To find the pressure at which the volume per atom of HfSnPb2O6 (P4/mmm) comes to 12.9 Å³ (within 0.1 Å³), I ran PET-OMAD-S calculations in UPET. Keep in mind that calculations could only be done for 0, 5, 10, 15 and 20 GPa.

The first run, at 0 GPa, gives 13.7 Å³. Given that pressure lowers the volume per atom and that the result is too high, 5 GPa is next. That run returned 13.3 Å³. The last two results, joined by a straight line, hit the target at roughly 10.0 GPa. So next is 10 GPa, giving 13.0 Å³. With that, the target is met within tolerance and no further runs are needed.